The task is to find, among 11 crystals that contain lanthanum, a crystal with a formation energy of −3.2038 eV/atom, give or take 0.1000 eV/atom. We compute the candidates one by one with PBEsol in Quantum ESPRESSO.

Earlier calculations provide the following values of volume per atom for the candidates.

| candidate | structure | volume per atom (Å³) |
|---|---|---|
| Ba3LaSi8 | Cmmm | 23.4 |
| LaAu | CsCl type | 25.6 |
| LaYH2O4 | Pm | 11.9 |
| LaPb3 | Cu3Au type | 29.0 |
| CaLaScO4 | I4mm | 14.4 |
| La2ZnNiO6 | R-3 | 11.4 |
| NaLaTi2O6 | Fm-3m | 11.5 |
| La4Al3GaO12 | R-3 | 11.0 |
| Ba3La2S6 | I4/mmm | 32.2 |
| LaYSn6 | Fm-3m | 25.7 |
| LaTiPb | P6_3/mmc | 24.4 |

Earlier results show a trend for crystals that contain lanthanum. A larger volume per atom usually comes with a higher formation energy. We choose candidates with this in mind. First candidate: La2ZnNiO6, with −2.3573 eV/atom. Since the result is too high, the next candidate has a smaller volume per atom: La4Al3GaO12, at 11.0 Å³, giving −3.2520 eV/atom. This crystal fits, and the search is done after two runs.